Biaxial strain in the (001) plane as a control parameter for the volume per atom of Ni2SiGe (Pmm2)

The aim here is to find the biaxial strain in the (001) plane at which the volume per atom of Ni2SiGe (Pmm2) equals 12.685 Å³ to within 0.040 Å³. The calculations use PET-OMat-S as implemented in UPET. Calculations are available only at -1, 0, +1 and +2 %.

A first calculation at 0 % yields 12.408 Å³. It is known that stretching a crystal usually gives it more volume. Given a result that is too low, the search continued with +2 %, which gave 12.763 Å³.

The runs at 0 % and +2 % fall on either side of the target. A run at +1 %, between the two, gives 12.582 Å³. The search ends without a suitable setting. The target 12.685 Å³ lies between the results for the neighbouring settings +1 % and +2 %, but neither falls within the tolerance. The closest is +2 %, with 12.763 Å³, and a straight line between the two results reaches the target at about +1.6 %.